## Finding the biaxial strain in the (001) plane that gives Fe2Ni5Cu (Pmmm) a chosen volume per atom

For Fe2Ni5Cu (Pmmm), which biaxial strain in the (001) plane gives a volume per atom of 11.23 Å³, to within 0.01 Å³? Calculations with EAM, run in LAMMPS, will tell us. Calculations can only be run at the following settings: -0.5, 0, +0.5 and +1 %.

A first run at +0.5 % yields 11.27 Å³.

The value so far is too high. Since stretching a crystal usually gives it more volume, the next setting should be -0.5 %, which gives 11.19 Å³.

A linear estimate from the last two runs puts the target at about 0.00 %. The nearest setting we can use is 0 %, giving 11.23 Å³.

This result is close enough to the target, so no further runs are needed.